This section describes a search among 13 crystals that contain gallium for a band gap of 2.722 eV (tolerance 0.100 eV). Candidates were calculated sequentially with PBE in SIESTA. The crystal structures had previously been relaxed with PBEsol.

The following table gives the known mean atomic mass for every candidate.

```
candidate           mean atomic mass (u)
SrAl2Ga2 (Imm2)                       56
GaBO3 (R-3c)                          26
GaIn2Sb3 (P3m1)                      111
GaAgSe2 (I-42d)                       84
Li3Ga2 (R-3m)                         32
Lu4AlGaIn4N10 (Pm)                    70
Mn3Ga (Cmcm)                          59
ScAlGa2N4 (P-42m)                     33
Y2AlGa2N5 (Cm)                        41
Al3Ga2As4P (I-4m2)                    55
Al4GaBN6 (P3m1)                       23
LiGaO2 (Imma)                         27
Cr4AlGaC2 (P-6m2)                     41
```

Previous results for crystals that contain gallium show a general tendency for the band gap to be smaller when the mean atomic mass is higher, and candidates were chosen with this in mind.

1. For Lu4AlGaIn4N10, taken first, the result is 1.347 eV.
2. As the result falls short of the target, we turned to Y2AlGa2N5, whose mean atomic mass is lower (41 u). The calculated value is 1.823 eV.
3. Since the result is too low, a candidate with a lower mean atomic mass was selected, namely GaBO3 (26 u), which gives 4.129 eV.
4. Joining the last two points by a straight line suggests a mean atomic mass of roughly 35 u. We therefore calculated ScAlGa2N4 (33 u), the closest of those left, obtaining 2.680 eV.

Its value matches the target of 2.722 eV within the tolerance, so this is the crystal being looked for.